At what pressure does the lattice parameter b of Cd3Te2S (Cm) reach 4.490 Å, within 0.003 Å? We answer this with PBE calculations in Quantum ESPRESSO 7.5. Runs are limited to 0, 0.5, 1 and 2 GPa, and no intermediate settings are available.

The first run, at 0 GPa, gives 4.527 Å.

So far the value is too high. It is known that pressure usually shortens the lattice parameters. The search therefore moves to 1 GPa, which gives 4.491 Å. The target value is thus reached within the tolerance, and the search ends at this point.